Runs in VASP with PBEsol are used to find the biaxial strain in the (0001) plane at which the minimum optical phonon frequency of TiSiC2 (P6_3mc) comes to 86 cm⁻¹, to within 1 cm⁻¹. The choice is restricted to -3, -2, -1 and 0 %.

The first run, at -3 %, gives 75 cm⁻¹. -1 % comes next and gives 95 cm⁻¹. The opening run, made at the end of the range, came out too low, which left only one direction to search.

The last two runs, joined by a straight line, point to about -1.9 %. The run is made at -2 %, the nearest setting, and gives 86 cm⁻¹. That is within the tolerance, so the search ends here.

Table of runs, in order of calculation.

<table>
<tr><th>strain (%)</th><th>min. optical phonon at Γ (cm⁻¹)</th></tr>
<tr><td>-3</td><td>75</td></tr>
<tr><td>-1</td><td>95</td></tr>
<tr><td>-2</td><td>86</td></tr>
</table>